Sequential r2SCAN calculations in VASP 6.6.1 are used to identify, among 14 crystals that contain vanadium, a crystal with a formation energy of −1.07 eV/atom within 0.08 eV/atom.

From earlier calculations, the candidates have the following mean nearest-neighbour distances:

| candidate | structure | mean nearest-neighbour distance (Å) |
|---|---|---|
| Ti3VSi4 | Pm | 2.45 |
| V2CdO6 | C2/m | 1.77 |
| V3Sb7 | Im-3m | 2.78 |
| TiTaVAl5 | P4/mmm | 2.73 |
| HfTa2NbV2C4 | Pc | 2.14 |
| RbLaV2O6 | Fm-3m | 2.09 |
| Ti4V3N7 | C2/m | 2.06 |
| TaV5N6 | P-62m | 2.06 |
| VGaO4 | Cmmm | 1.88 |
| Nb2VCN2 | I4mm | 2.11 |
| VWSi | P-62m | 2.50 |
| Ti2VWS8 | Cmm2 | 2.33 |
| Sc4Zr2VTe2 | Amm2 | 2.87 |
| Hf2Ti2VN5 | C2/m | 2.08 |

Previous results for crystals that contain vanadium establish a tendency for the formation energy to be higher where the mean nearest-neighbour distance is larger. The search makes use of this.

Initial candidate: VWSi, with −0.28 eV/atom.

Since the result is too high, the next candidate has a smaller mean nearest-neighbour distance. HfTa2NbV2C4, with 2.14 Å, gives −0.67 eV/atom.

Linear estimate: mean nearest-neighbour distance of about 1.77 Å. Among the remaining candidates, V2CdO6 (1.77 Å) is nearest and yields −2.32 eV/atom.

The last value lies below the target. Moving to a larger mean nearest-neighbour distance, RbLaV2O6 (2.09 Å) is calculated, and −2.85 eV/atom is obtained.

The rule of thumb fails for RbLaV2O6, showing that mean nearest-neighbour distance is an incomplete guide. Further candidates are evaluated. To bring the result up, I went to Nb2VCN2, which has a larger mean nearest-neighbour distance (2.11 Å). Its result was −1.03 eV/atom.

The crystal therefore matches the target of −1.07 eV/atom within tolerance, after five runs.